### Candidate selection for a required density among crystals with the half-Heusler structure that contain germanium

This memo sets out a search among 10 crystals with the half-Heusler structure that contain germanium for a density of 6.76 g/cm³ within 0.30 g/cm³, calculating one candidate at a time with SevenNet-l3i5 in SevenNet 0.13.0. For guidance, the mean atomic mass of each candidate, already known, is tabulated below.

| candidate | mean atomic mass (u) |
|---|---|
| TiPtGe | 105.2 |
| HfNiGe | 103.3 |
| SrMgGe | 61.5 |
| ZrPtGe | 119.6 |
| VCoGe | 60.8 |
| CaGePb | 106.6 |
| BaMgGe | 78.1 |
| TiNiGe | 59.7 |
| RuSiGe | 67.3 |
| CaMgGe | 45.7 |

For crystals with the half-Heusler structure that contain germanium, previous results indicate that the density is mostly higher where the mean atomic mass is higher. The choice of the next candidate follows this trend. First candidate: VCoGe, giving a density of 7.12 g/cm³. Since the value is too high, the search moves to a lower mean atomic mass and takes TiNiGe (59.7 u), which yields 6.69 g/cm³. The result lies within tolerance of the target of 6.76 g/cm³, so the search closes with this crystal.